Our task is to locate the pressure that brings the lattice parameter a of Li2TaNbO6 (R3) to 5.11 Å, within 0.01 Å, by means of PBEsol calculations in the unnamed code. The search is restricted to the settings at which runs can be performed, namely 0, 2, 4, 6 and 8 GPa.

At 0 GPa, the initial run gives 5.14 Å. As the value found so far is too high and pressure usually shortens the lattice parameters, the search continues with 2 GPa. The result at this setting is 5.11 Å. This value is close enough to 5.11 Å, and the search is complete after two runs.